For Si3Ge3N8 (R3), the strain along [0001] under uniaxial stress is sought at which the mean nearest-neighbour distance equals 1.782 Å within 0.001 Å. The search uses MACE-MPA-0 as implemented in MACE. The set of permitted settings is limited to 0, +1.5, +3 and +4.5 %, and any run must use one of these.

Run one is made at +3 % and gives 1.785 Å. It is known that stretching a crystal usually moves its atoms apart. With the present value too high, the search therefore moves to +1.5 %, which returns 1.782 Å. This is within tolerance of the target, so the search ends here.